This page records a search for the pressure at which the mean nearest-neighbour distance of LiAl (Fd-3m) comes to 2.70 Å, with a tolerance of 0.01 Å. All runs use rSCAN in GPAW 26.7.0. Only the settings 0, 2.5, 5 and 7.5 GPa are available for runs.

The search begins with a run at 0 GPa, giving 2.75 Å.
The value so far is too high. Since pressure usually brings the atoms closer together, the next run moves to 5 GPa, which gives 2.67 Å.
Drawing a straight line through the last two results puts the target at roughly 3.1 GPa. We therefore run at 2.5 GPa, the closest setting available, and get 2.71 Å.
This meets the target of 2.70 Å within the tolerance, so no further runs are needed.